### Formation energy as the selection criterion among crystals that contain sodium

This search looked for a formation energy of -1.118 eV/atom, within 0.080 eV/atom, among 14 crystals that contain sodium. The formation energy was computed candidate by candidate with r2SCAN in the unnamed plane-wave code.

The mean nearest-neighbour distance of each candidate was known from earlier calculations and is listed below.

| candidate | mean nearest-neighbour distance (Å) |
|---|---|
| NaLiIn2Se4 (C222_1) | 2.60 |
| NaMgGaO3 (C2/c) | 1.93 |
| Na4Ag3AuTe2Se2 (Fmm2) | 2.89 |
| Na3TaSe4 (I-43m) | 2.65 |
| Na3CrI6 (P-31c) | 2.90 |
| NaMoO2 (R-3m) | 2.17 |
| NaZn4Sb2 (R-3m) | 2.74 |
| NaSiSn (P4/nmm) | 2.86 |
| Na2AlNiF7 (Imma) | 1.93 |
| NaSbO3 (cubic perovskite) | 2.11 |
| NaMgGe (P4/nmm) | 2.89 |
| NaPt4Sb2 (R-3m) | 2.70 |
| NaSbSe2 (Pmmn) | 2.84 |
| K3Na3Bi2 (P-6m2) | 3.40 |

The search drew on earlier results for crystals that contain sodium, in which a larger mean nearest-neighbour distance mostly coincided with a higher formation energy. For NaSbSe2, the first candidate, the result was -0.718 eV/atom. The result lay above the target. The next candidate, Na3TaSe4, had a smaller mean nearest-neighbour distance (2.65 Å) and gave -1.161 eV/atom. This was the crystal sought, and the search for -1.118 eV/atom ended after two runs.